Target: a shear modulus of 35 GPa, within 1 GPa, among 12 crystals that contain arsenic. Candidates are calculated one at a time with PBE in GPAW 26.7.0. Mean nearest-neighbour distance from earlier calculations, by candidate:

| candidate | mean nearest-neighbour distance (Å) |
|---|---|
| PbAs2O6 (P-31m) | 1.9537 |
| Al4Sb3As (P-43m) | 2.5913 |
| Zn2SiGeAs4 (I-4) | 2.4282 |
| MnWAs (P4/nmm) | 2.4848 |
| BaCuRuAs2 (I-4m2) | 2.6577 |
| AlIn2As3 (I-4m2) | 2.5831 |
| Al2AsP (P2_1/m) | 2.3911 |
| Al6As5P (P31m) | 2.4441 |
| Ga4As3P (Pmm2) | 2.4522 |
| Al3InAs4 (P-43m) | 2.5123 |
| Na3As (P6_3/mmc) | 2.9663 |
| AlInAs2 (P3m1) | 2.5309 |

The choice relies on earlier results for crystals that contain arsenic: where the mean nearest-neighbour distance is larger, the shear modulus is mostly lower.

AlInAs2 is calculated first: 31 GPa. That is too low. Next comes a crystal with a smaller mean nearest-neighbour distance: Ga4As3P, at 2.4522 Å. It gives 42 GPa. A straight line through the last two results puts the target at a mean nearest-neighbour distance of about 2.5023 Å. Nearest among those left: Al3InAs4 (2.5123 Å), giving 36 GPa. This is the crystal that was sought. The search ends.